The question considered here is the share of Si replaced by Li at which SiO2 (I-42d) attains a maximum gap near the Fermi level of 5.834 eV, with a tolerance of 0.100 eV. Calculations with optPBE-vdW, carried out in VASP, are used to answer it. Structural relaxation had been performed separately, with r2SCAN, before the values reported here were computed. Calculations are available only at 0, 6.25, 12.5 and 25 %.

At 25 %, the starting point, the calculation gives 3.712 eV.
A value that is too low at the very edge of the range leaves only one direction open. Accordingly, 6.25 % is tried next, with a result of 4.782 eV.
The last step moved the value in the right direction but not far enough. The next run is at 0 %, further along, and gives 5.797 eV.
The result meets the target of 5.834 eV within the tolerance, so the search stops after three runs.